Sought is the biaxial strain in the (010) plane that brings the in-plane stress of CoPt3Si3Ge (Pm) to 2.4 GPa, to within 0.4 GPa, as calculated with PBE in VASP 6.6.1. The setting must be one of -2, -1, +1 and +2 %, as no other runs are possible.

At -1 %, the first run gives -2.3 GPa. Known from physics: more stretching needs more tensile stress. With the current value too low, the search moves to +2 % and obtains 4.2 GPa.

From the last two runs, a linear estimate gives about +1.2 %. Of the settings available, +1 % is nearest: 2.2 GPa. That result is close enough to the target of 2.4 GPa, and the search stops after three runs.